CdTe (wurtzite): finding the share of Te replaced by Se that gives the wanted lattice parameter a

The question is at which share of Te replaced by Se the lattice parameter a of CdTe (wurtzite) reaches 4.395 Å, within 0.010 Å. I answered it with calculations using PET-OMat-S in UPET. As for the grid, it covers 0, 25, 50, 75 and 100 % and nothing in between, since no other settings could be run.

The first run, at 0 %, gives 4.681 Å. With the first run at the end of the range already too high, the search could only move one way. Running 25 % gave 4.607 Å. The last two results, joined by a straight line, hit the target at roughly 97 %. So next is 100 %, giving 4.392 Å. Close enough: the result is within tolerance, and three runs were needed in total.

For reference, this table lists every run from the steps above, in order.

| share replaced (%) | a (Å) |
|---|---|
| 0 | 4.681 |
| 25 | 4.607 |
| 100 | 4.392 |